A prescribed lattice parameter a for Cs2TiCu2Se4 (P4_2/mcm) and the pressure required to reach it

The aim is to find the pressure that brings the lattice parameter a of Cs2TiCu2Se4 (P4_2/mcm) to 5.8024 Å, within 0.0050 Å. This is done by a sequence of calculations with PBEsol in SIESTA. The settings open to calculation are restricted to 0, 0.5, 1, 1.5 and 2 GPa.

A value of 5.8514 Å results from the first run, at 0 GPa. The value obtained so far is too high. Since pressure usually shortens the lattice parameters, the next run is made at 0.5 GPa, which gives 5.8291 Å. A straight line drawn through the last two points meets the target at about 1.10 GPa. The next run is carried out at the nearest available setting, 1 GPa, with the result 5.8057 Å. Since this falls within the tolerance, the search is complete, three runs having been made.